The Drude plasma energy of 12 crystals that contain thallium is not yet known. One with 4.746 eV, within 0.200 eV, is wanted. They are calculated one at a time with PBE in VASP. The volume per atom of each candidate is known from earlier calculations. The table lists it.

| candidate | structure | volume per atom (Å³) |
|---|---|---|
| CaTl3 | Cu3Au type | 29.336 |
| LuTl3 | Cu3Au type | 26.893 |
| LiMg2Tl | Heusler | 21.359 |
| LaTl3 | Cu3Au type | 29.446 |
| Sc3TlB | Pm-3m | 20.645 |
| NaTl | Fd-3m | 28.333 |
| TlCo2S2 | I4/mmm | 18.206 |
| TlNi2S2 | I4/mmm | 18.715 |
| TlBi2 | P6/mmm | 32.746 |
| TlCu2S2 | I4/mmm | 19.794 |
| TlNi2Se2 | I4/mmm | 20.628 |
| YTl3 | Cu3Au type | 27.291 |

The candidates are crystals that contain thallium. In earlier results for such crystals, a larger volume per atom mostly went with a higher Drude plasma energy. This rule guides the search.

The first candidate is LuTl3. Its Drude plasma energy comes out at 6.649 eV. The value is too high. So the next pick is LiMg2Tl, whose volume per atom is smaller, at 21.359 Å³. It gives 4.850 eV. This crystal meets the target of 4.746 eV. The search stops here.